For Sc2GaInCd2O8 (C2/m), the biaxial strain in the (010) plane is varied until the minimum direct gap comes to 1.743 eV within 0.004 eV. Runs use CP2K with rev-vdW-DF2. The structures were relaxed beforehand with PBE. Each run must use one of the following settings: -3, -2, -1 and 0 %.

At 0 %, the first calculation gives 1.825 eV. Result of the first run, at the edge of the range: too high. The search therefore moves to the only side left and runs -1 %, obtaining 1.818 eV. The direction was right but the step too short. Going further, to -2 %, gives 1.792 eV. From a straight line through the last two results, the target lies near -3.9 %. At -3 %, the closest available setting, the result is 1.744 eV. With this result inside the tolerance, the search for 1.743 eV is complete.